Which pressure puts the density of BaLaSn2O6 (R32) at 7.24 g/cm³, within 0.03 g/cm³? Calculations with PBE in VASP 6.6.1 settle it. Runs are only available at 0, 3, 6 and 12 GPa.

At 0 GPa the result is 6.68 g/cm³. The value is too low, and since pressure raises the density, the next run uses 3 GPa. It gives 6.84 g/cm³. A straight line through the last two runs reaches the target at about 10.5 GPa. The nearest available setting is 12 GPa, which gives 7.24 g/cm³. That meets the target of 7.24 g/cm³ within the tolerance, so no further runs are needed.